For Zn4TeSe2S (Cm), the goal is a density of 5.324 g/cm³, with a tolerance of 0.005 g/cm³. The setting to vary is the strain along [010] under uniaxial stress, and each run is a PBEsol calculation in Quantum ESPRESSO 7.5. The available runs cover -2.4, -1.2, 0, +1.2 and +2.4 % and nothing in between.

A first run at 0 % returns 5.267 g/cm³. The value so far is too low. Since stretching a crystal usually lowers its density, the next setting to try is -1.2 %, which gives 5.295 g/cm³. Drawing a straight line through the last two points puts the target near -2.4 %. The closest setting we can use is -2.4 %, and it yields 5.325 g/cm³. With the target reached within the tolerance, no further runs are needed. In total the search took three runs.